Finding a crystal with a chosen maximum atomic spin moment among crystals that contain silicon

Our search covers 11 crystals that contain silicon. The target is a maximum atomic spin moment of 0.44 μB with a tolerance of 0.08 μB. Each step is one calculation with PBEsol in ABINIT. Before we begin, it helps to see what is known. Earlier calculations give the following densities of states near the Fermi level for the candidates.

```json
[
  {"candidate": "Fe4Si3Sn", "structure": "R3", "DOS within 0.2 eV of the Fermi level (states/eV per atom)": 0.870},
  {"candidate": "CoSi", "structure": "CsCl type", "DOS within 0.2 eV of the Fermi level (states/eV per atom)": 0.897},
  {"candidate": "Zr2VRu3Si3", "structure": "Amm2", "DOS within 0.2 eV of the Fermi level (states/eV per atom)": 0.629},
  {"candidate": "CeSi", "structure": "Pnma", "DOS within 0.2 eV of the Fermi level (states/eV per atom)": 3.206},
  {"candidate": "MnSi", "structure": "P2_13", "DOS within 0.2 eV of the Fermi level (states/eV per atom)": 0.646},
  {"candidate": "Fe3Si", "structure": "Fm-3m", "DOS within 0.2 eV of the Fermi level (states/eV per atom)": 0.840},
  {"candidate": "FeSi", "structure": "P6_3/mmc", "DOS within 0.2 eV of the Fermi level (states/eV per atom)": 1.113},
  {"candidate": "MnCo2Si", "structure": "Heusler", "DOS within 0.2 eV of the Fermi level (states/eV per atom)": 0.304},
  {"candidate": "VMnSi2", "structure": "P2_1", "DOS within 0.2 eV of the Fermi level (states/eV per atom)": 0.776},
  {"candidate": "CeAlSi", "structure": "I4_1md", "DOS within 0.2 eV of the Fermi level (states/eV per atom)": 2.011},
  {"candidate": "VSiSnC", "structure": "P3m1", "DOS within 0.2 eV of the Fermi level (states/eV per atom)": 0.580}
]
```

We can make use of earlier results for crystals that contain silicon. In those, the density of states near the Fermi level and the maximum atomic spin moment mostly move in opposite directions, so a higher density of states near the Fermi level points to a smaller maximum atomic spin moment. The search opens with VSiSnC, whose maximum atomic spin moment turns out to be 2.14 μB. The value is above the target. We therefore choose CeAlSi, which has a higher density of states near the Fermi level of 2.011 states/eV per atom, and obtain 0.68 μB. We are above the target, so the next crystal should have a higher density of states near the Fermi level. CeSi fits, with 3.206 states/eV per atom, and gives 0.43 μB. This crystal meets the target of 0.44 μB. The search took three runs.